At which volume per atom does the band gap of BP (zinc blende) reach 1.15 eV, within 0.01 eV? This question is answered by calculations with revPBE+D3(BJ) in VASP 6.6.1. Calculations can be carried out only at the following settings: 10.981, 11.214, 11.448, 11.915 and 12.149 Å³.

The run at 11.214 Å³ serves as a starting point and gives 1.18 eV.

The result exceeds the target. With only one run, the direction is not yet known, so 10.981 Å³ is tried next, giving 1.15 eV.

The result falls within the tolerance, and the search stops after two runs.